The question is at which pressure the density of BiFeO3 (R3c) reaches 8.8 g/cm³, within 0.1 g/cm³. I answered it with PBE calculations in VASP. Only 0, 5, 10, 15 and 20 GPa are available as settings for the runs.

At 5 GPa, the first calculation gives 8.5 g/cm³. So far the value is too low. The next setting follows from the fact that pressure raises the density, which points to 10 GPa. Its result is 8.8 g/cm³. That is within the tolerance, so the search stops here.